Adjusting biaxial strain in the (100) plane to reach a target maximum zone-centre phonon frequency without LO shift for Sc2Ge2O7 (C2/m)

The aim is to find the biaxial strain in the (100) plane at which the maximum zone-centre phonon frequency without LO shift of Sc2Ge2O7 (C2/m) reaches 1060.7 cm⁻¹, within 1.0 cm⁻¹. This is determined with rigid-ion Morse calculations in LAMMPS. Runs are available at -1.5, -0.75, 0, +0.75 and +1.5 % and at no intermediate or further settings.

The first calculation is done at 0 % and gives 1053.8 cm⁻¹.

The value is below the target, and the direction of change is not yet known, so a second run is done at +1.5 %, giving 1040.3 cm⁻¹.

The straight line through the two most recent results crosses the target at about -0.77 %. At -0.75 %, the nearest setting available, the result is 1060.1 cm⁻¹.

This is sufficiently close to the target of 1060.7 cm⁻¹, so the search ends after three runs.